## Screening crystals that contain tellurium for a target density of states near the Fermi level

The aim is to find which of 8 crystals that contain tellurium has a density of states near the Fermi level of 0.29 states/eV per atom, within 0.01 states/eV per atom. The density of states near the Fermi level is calculated for one candidate at a time with revTPSS in VASP 6.6.1. The crystal structures were relaxed with PBE+D3(BJ) before these calculations. Known values of mean atomic mass for all candidates are listed here.

| candidate | mean atomic mass (u) |
|---|---|
| HfTe2 (CdI2 type) | 145 |
| HfSnTe4 (P-3m1) | 135 |
| NiTe2 (P6_3/mmc) | 105 |
| MoSnTe2Se2 (P3m1) | 105 |
| TaWTe2S2 (P-6m2) | 114 |
| TaNbTe2S2 (P-6m2) | 99 |
| ReTeS (R3m) | 115 |
| TaSnTe2S2 (P-6m2) | 103 |

The candidates are crystals that contain tellurium. For such crystals that contain tellurium, earlier results link a higher mean atomic mass with a lower density of states near the Fermi level in most cases. The choice relies on this link.

TaSnTe2S2 is calculated first and gives 0.56 states/eV per atom. The result is too high, so the next candidate has a higher mean atomic mass: ReTeS, at 115 u. It gives 0.59 states/eV per atom. For ReTeS, the result departs from the rule of thumb and moves away from the target. Factors besides mean atomic mass play a role here. The search proceeds. Since the value is above the target, a crystal with a higher mean atomic mass is chosen next. This is HfSnTe4 (135 u), which gives 0.34 states/eV per atom. The value exceeds the target, so the search moves to a higher mean atomic mass. HfTe2, at 145 u, gives 0.29 states/eV per atom. The result matches the target of 0.29 states/eV per atom within the tolerance, so this crystal is the one sought.